### A target volume per atom among crystals that contain zinc

Calculations with PBEsol in GPAW search 9 crystals that contain zinc for a volume per atom of 15.51 Å³, within 0.80 Å³. One candidate is calculated at a time.

Each candidate's mean atomic mass is known beforehand, as listed below.

```
candidate    structure  mean atomic mass (u)
Na2ZnBr4          Pnma                  61.6
Lu6ZnPbC2       P4/mmm                 134.6
Zn4CuAs3         P-6m2                  68.7
MgZn2CdTe4        P3m1                  97.2
ZnCo2C         Heusler                  48.8
ZnFe2Co3O8        Imm2                  34.4
Zn2CdO3             R3                  48.5
Zn2Cd4Se3S3       P3m1                  76.1
CaZn2Cu3          Cmmm                  60.2
```

Earlier results for crystals that contain zinc show that those with a higher mean atomic mass mostly have a larger volume per atom. This trend guided the choice of candidates. First, Zn4CuAs3 is tried. It gives a volume per atom of 17.58 Å³. The value is too high. The search moves to a lower mean atomic mass. CaZn2Cu3, with 60.2 u, gives 15.43 Å³. The crystal meets the condition. The search took two runs.